The question here is which of 12 crystals of space group P-6m2 has a formation energy of -3.057 eV/atom, within 0.090 eV/atom, where the formation energy is calculated with MACE-MPA-0+D3(BJ) in MACE one candidate at a time.

The table below collects the mean nearest-neighbour distance for every candidate, taken from earlier calculations.

```
candidate	mean nearest-neighbour distance (Å)
Al2TeSe	2.53
Y2GaInS6	2.51
GaInS2	2.44
AlGaIn2Se6	2.56
Sc2ZnSnO6	2.02
Sc5GaN6	2.11
ZrSiO4	1.71
GaS	2.34
In2TeSe	2.75
Sc2AlBiO6	2.04
W2SeS3	2.43
MgZnO2	2.00
```

Earlier results for crystals of space group P-6m2 show that those with a larger mean nearest-neighbour distance mostly have a higher formation energy, and this guides which candidate to try next. For Y2GaInS6, the first candidate, the calculation yields -1.371 eV/atom. That is too high, so a crystal with a smaller mean nearest-neighbour distance is next: MgZnO2, whose mean nearest-neighbour distance is 2.00 Å. It gives -2.201 eV/atom. Because the result is too high, we choose ZrSiO4 next, whose mean nearest-neighbour distance of 1.71 Å is smaller. Its value is -3.038 eV/atom. That matches the target of -3.057 eV/atom closely enough, and this crystal is the one the search was after.